The task is to find the pressure at which Na2MgC2O6 (R-3) has a density of 2.87 g/cm³, to within 0.01 g/cm³, using calculations with PET-MAD-S 1.6 in UPET 0.3.1. The calculations in this exercise can only be run at the following settings: 0, 2.5, 5 and 7.5 GPa.

The first calculation, at 0 GPa, yields 2.78 g/cm³. Our current result is too low, and we know that pressure raises the density. This tells us which side of the range to search, and the next run, with 5 GPa, gives 2.94 g/cm³. If we draw a straight line through the two most recent results, it meets the target near 2.8 GPa. We therefore run at 2.5 GPa, the closest setting we can use, and get 2.87 g/cm³. This meets the target of 2.87 g/cm³ within the tolerance, and the search is complete.